This search looks for a crystal with a maximum gap near the Fermi level of 0.99 eV, within 0.06 eV, among 15 point defects in crystals that contain selenium. Each candidate is calculated separately with PBEsol as implemented in the unnamed code.

Earlier calculations give the following values of distance to the site's neighbours for the candidates.

| candidate | crystal structure | defect | mean distance to neighbours (Å) |
|---|---|---|---|
| Zn5HgSeS5 | P3m1 | Te-doped, cell of 48 atoms | 2.550 |
| ZnAlGaSe4 | I-4 | Cd-doped, cell of 35 atoms | 2.608 |
| Hf3TiSe8 | – | Cl-doped, sheet, cell of 36 atoms | 2.631 |
| Zn6Te3SeS2 | P31m | Al-doped, cell of 36 atoms | 2.486 |
| Zn4BeTe2Se3 | Imm2 | Ga-doped, cell of 30 atoms | 2.630 |
| ZrTiSe4 | – | Sb-doped, sheet, cell of 36 atoms | 2.902 |
| TaCu3Se4 | P-43m | Sb-doped, cell of 32 atoms | 2.602 |
| Cd3Se2S | Cm | Cl-doped, cell of 36 atoms | 2.788 |
| MgAlInSe4 | I-4 | Si-doped, cell of 56 atoms | 2.295 |
| Al3CuP2Se2 | P-4m2 | S-doped, cell of 32 atoms | 2.425 |
| MgPSe3 | – | Te-doped, sheet, cell of 40 atoms | 2.418 |
| BeCdHgSe3 | P3m1 | Li-doped, cell of 24 atoms | 2.573 |
| Zr2HfSe6 | – | As-doped, sheet, cell of 36 atoms | 2.625 |
| WMoSe2S2 | – | 12.5% Cl, sheet | 2.494 |
| VSeO4 | P2_1/c | 6.25% Cl | 2.396 |

Earlier results for point defects in crystals that contain selenium show that those with a larger distance to the site's neighbours mostly have a smaller maximum gap near the Fermi level. This guides the choice of candidates. The first calculation, for Li-doped BeCdHgSe3, gives 0.31 eV. This is below the target, so a crystal with a smaller distance to the site's neighbours is taken next: VSeO4 with 6.25% Cl, with a distance to the site's neighbours of 2.396 Å. It gives 0.97 eV. The result agrees with the target of 0.99 eV within the tolerance, and this crystal is therefore the one that was sought.